Among 10 crystals that contain selenium, I looked for one with an effective electron mass of 0.30 mₑ (within 0.03 mₑ), calculating the candidates one after another with PBE in CP2K 2026.2.

The candidates and their minimum direct gaps, as obtained in earlier calculations, are as follows:

| candidate | minimum direct gap (eV) |
|---|---|
| Sr2PtSeO6 (C2/m) | 1.97 |
| MgPbSeS (R3m) | 1.07 |
| Zn3Pb5SeS7 (P3m1) | 1.18 |
| Na3YZnSe4 (P-43m) | 1.60 |
| Y2TeSe2 (I-4m2) | 0.69 |
| Sc2Sn2Se5 (Cm) | 1.16 |
| ZnCdSe2 (P-4m2) | 0.67 |
| Mg2PbSe2S (P-3m1) | 1.42 |
| Na3CaYSe4 (P-43m) | 2.65 |
| Zn7Se3S4 (R3m) | 1.27 |

For crystals that contain selenium, earlier results show that the effective electron mass is mostly larger where the minimum direct gap is larger, so the search follows that trend.

The search begins with Zn7Se3S4, for which the effective electron mass is 0.13 mₑ. As the result lies below the target, the search continues with Na3YZnSe4, where the minimum direct gap is larger at 1.60 eV, and obtains 0.57 mₑ. From a straight line through the last two points, the target should lie at a minimum direct gap of around 1.40 eV. Mg2PbSe2S, at 1.42 eV, is the closest of those left and gives 0.29 mₑ. This is the one we were after, which ends the search after three runs.